## Dependence of the minimum direct gap of ZrMoO5 (Pm) on the biaxial strain in the (010) plane

The question here is which biaxial strain in the (010) plane gives ZrMoO5 (Pm) a minimum direct gap of 1.30 eV, within 0.04 eV. It is answered by a series of PBE calculations in SIESTA 5.4.2. All structures had first been relaxed using PBEsol, and these calculations start from the relaxed geometries. Calculations are available only at the settings -2, -1, 0, +1 and +2 %.

At 0 %, the first calculation yields 1.08 eV. Since the result is too low and its dependence on the setting is not yet known, a second calculation is made at +2 %, giving 1.52 eV. A straight line through the last two runs reaches the target at about +1.0 %. The nearest available setting is +1 %, which gives 1.29 eV. Since this value is within the tolerance of the target value, no further runs are needed.